Screening crystals that contain sulfur for a chosen minimum direct gap

A minimum direct gap of 2.5 eV, within 0.1 eV, is sought among 11 crystals that contain sulfur, calculating the candidates one by one with WC in SIESTA 5.4.2. The geometries come from an earlier relaxation with PBEsol.

Already known for each candidate is the mean atomic mass, listed as follows.

```
candidate    structure  mean atomic mass (u)
ZrZnCu2S4        I-42m                  51.5
ZnS             P6_3mc                  48.7
CdSbS2Br          C2/m                  75.6
AlCuTeS     I2_12_12_1                  62.5
CdPb5S6           C2/m                 111.7
ZnS           wurtzite                  48.7
ZnCd2SeS2         Imm2                  72.2
Mg4Pb4SeS7          Cm                  76.8
AgAuS             Cmcm                 112.3
ZrHgS3            R-3c                  77.6
Pb2SeS            R-3m                 131.4
```

Among crystals that contain sulfur, a higher mean atomic mass has mostly come with a smaller minimum direct gap in earlier results, which guides the selection.

The first candidate is ZrHgS3, with a minimum direct gap of 1.0 eV. Since the result is too low, ZnS (P6_3mc) is taken next, with its lower mean atomic mass of 48.7 u. It gives 2.4 eV. With this value inside the tolerance, the search is complete after two runs.